# A search over biaxial strain in the (0001) plane for the wanted strain normal to the plane of AlCuO2 (R-3m)

The goal is a strain normal to the plane of 0.26 % for AlCuO2 (R-3m), within 0.05 %. We look for the biaxial strain in the (0001) plane that gives it. The runs use PBEsol in VASP. The catch is that runs exist for -1.6, -0.8, +0.8 and +1.6 % and for nothing in between.

We start at +0.8 %. The result is -0.26 %.

Right now we are too low. From physics, a crystal that is stretched in a plane usually gets thinner across it. So the next run should use -0.8 %. That run gives 0.26 %.

That is close enough to the target. The search took two runs.